The question is which share of Br replaced by Cl brings the lattice parameter b of MgZnBr4 (single layer) to 6.269 Å, within 0.020 Å. Calculations with PBEsol in the unnamed plane-wave code answer it. Runs are possible only at 0, 12.5, 75 and 100 %.

The search starts at 0 %. The result is 6.523 Å. The first setting lay at the edge of the range. The resulting value was too high. The search could only continue in one direction. It continued with 12.5 %. The value there is 6.470 Å.

A straight line through the last two results points to roughly 60 %. The next run uses 75 %, the nearest setting. It yields 6.279 Å. The result lies within the tolerance. No further runs are needed.